Matching a wanted minimum direct gap across crystals that contain sodium

The task: find one of 10 crystals that contain sodium whose minimum direct gap is 3.116 eV, within 0.090 eV. We calculate candidates one by one with RPBE in SIESTA 5.4.2. The geometries are those relaxed with PBE, not with the method used for the values. For all candidates the mean atomic mass is known in advance. Here it is:

| candidate | structure | mean atomic mass (u) |
|---|---|---|
| Na2In2S3 | C2/m | 53.1 |
| Na3Li2Ag3Se4 | Cm | 60.2 |
| NaLiTaNbO6 | R3 | 40.0 |
| NaLiI6O16 | P-4 | 43.6 |
| Na3ScCl6 | P2_1/c | 32.7 |
| NaSr2LaTi4O12 | P-42m | 36.0 |
| K2Na3Ag3Se4 | Cm | 65.6 |
| NaLiNb2O6 | R3 | 31.2 |
| Na3Tl2Ag3Se4 | Cm | 93.1 |
| Na3Ag3Au2Se4 | Cm | 91.9 |

Earlier results for crystals that contain sodium show that those with a higher mean atomic mass mostly have a smaller minimum direct gap. We use this to guide the choice.

Na3ScCl6 goes first. It gives 4.023 eV.

This is too high. So we pick a crystal with a higher mean atomic mass: Na2In2S3, with 53.1 u. It gives 1.543 eV.

A straight line through the last two results puts the target at a mean atomic mass of about 40.2 u. NaLiTaNbO6 comes nearest among those left, with 40.0 u. It gives 3.177 eV.

This crystal meets the target. No further calculation is needed.